Identifying crystals that contain oxygen with a target volume per atom

This study searches 12 crystals that contain oxygen for a volume per atom of 12.07 Å³ within 0.08 Å³. Each candidate is evaluated in turn with PBE+U+D3(BJ)-ATM as implemented in the unnamed plane-wave code.

Each candidate is listed below together with its mean atomic mass, which is known beforehand.

| candidate | mean atomic mass (u) |
|---|---|
| ScInCu2O4 (P-3m1) | 44 |
| V2O5 (Pmmn) | 26 |
| ZnSn3O4 (I4mm) | 61 |
| ZrTiO4 (Pnc2) | 34 |
| HfTiSiSnO8 (I-4m2) | 42 |
| BaSc2ZrO6 (R32) | 41 |
| BaSc2HfO6 (R32) | 50 |
| ScGaCu2O4 (P-3m1) | 38 |
| BaSc2SnO6 (R32) | 44 |
| Ce3HfO8 (P4/mmm) | 61 |
| ZrSiO4 (P4/nbm) | 31 |
| Hf2SiSnO8 (I-4m2) | 53 |

For crystals that contain oxygen, earlier data suggest that the volume per atom is mostly larger where the mean atomic mass is higher, which is used to direct the search.

The initial calculation, for ZrTiO4, returns a volume per atom of 11.45 Å³.

With the value too low, a higher mean atomic mass is sought, and ScGaCu2O4 (38 u) is selected. It returns 12.05 Å³.

As this matches the target within the tolerance, the crystal sought has been found and the search terminates.